In this section, 15 crystals of space group C2 were searched for one with an effective hole mass of 0.918 mₑ to within 0.100 mₑ. The runs were made one after another with LDA in VASP 6.6.1. The table below lists the band gap of the candidates, taken from earlier calculations.

```
candidate,band gap (eV)
Mg5CdTe6,0.33
YScTa2O8,3.71
Si11Ge,0.44
Si5SnC6,1.36
ZnGe2SnO7,2.07
Ga2Cu2Se3S,0.39
Mg8S3O5,1.31
Si3GeO8,4.81
V2CdHgO7,1.88
AlGaP2O8,4.99
Si2SnO6,3.35
Zn2Cd4Te4SeS,0.53
ZnBeGe2As2P2,0.68
Mg2ZnCd2HgTe6,0.93
Sc2AlGaIn2N6,2.16
```

Earlier results for crystals of space group C2 had shown that those with a larger band gap mostly had a larger effective hole mass, and this guided the choice.

A first calculation, for ZnGe2SnO7, gave an effective hole mass of 2.399 mₑ.

As the value was above the target, Mg5CdTe6 was calculated next, having a smaller band gap, 0.33 eV. It gave 0.477 mₑ.

A straight line through the last two results put the target at a band gap of about 0.73 eV. Of the candidates left, ZnBeGe2As2P2 came nearest, at 0.68 eV, and it gave 0.184 mₑ.

Against expectation, the result for ZnBeGe2As2P2 lay further from the target, showing that the band gap was not all that counted. Further candidates followed. Since the result was too low, the search moved to V2CdHgO7, a crystal with a larger band gap of 1.88 eV. Its value was 1.698 mₑ.

A straight line through the two most recent results met the target at a band gap of about 1.26 eV. Since Mg8S3O5 came nearest with 1.31 eV, it was taken next and gave 0.926 mₑ.

With this, the crystal in question had been found, and the search concluded.